## Finding the biaxial strain in the (001) plane that gives Si (diamond) the required mean nearest-neighbour distance

We want the biaxial strain in the (001) plane at which Si (diamond) has a mean nearest-neighbour distance of 2.357 Å, to within 0.002 Å. The runs below use TPSS in VASP. For this question, the choice is limited to -1, 0, +1 and +2 %, since those are the only settings at which runs are possible.

Run 1 is at +2 % and yields 2.380 Å. At this point the result is too high. It is known that stretching a crystal usually moves its atoms apart. Following that, the next run uses 0 %, and the value there is 2.360 Å.

Since the last step moved toward the target without reaching it, we go further, to −1 %, and obtain 2.351 Å. The target of 2.357 Å is bracketed by −1 % and 0 %, two neighbouring settings, and no available setting hits it within the tolerance. We report 0 % as the closest, at 2.360 Å. Drawing a straight line between the two results gives a crossing at about −0.3 %.